## Which thickness of a film with (10-11) faces yields the wanted density of states near the Fermi level for Zr3O2 (R-3c)

Runs with r2SCAN+D3(BJ) in the unnamed plane-wave code search for the thickness of a film with (10-11) faces that brings the density of states near the Fermi level of Zr3O2 (R-3c) to 0.55 states/eV per atom, within 0.01 states/eV per atom. At 6.9, 9.2, 11.5 and 13.8 Å a run is possible, and at no other setting.

Starting at 6.9 Å yields 0.68 states/eV per atom. Already at an end of the range, the first run gave a value that is too high. That leaves settings on one side only. Next is 11.5 Å, which gives 0.49 states/eV per atom. The target lies between the results at 6.9 Å and 11.5 Å. So 9.2 Å, between them, comes next. It gives 0.55 states/eV per atom. That is within the tolerance of the target, so the search ends.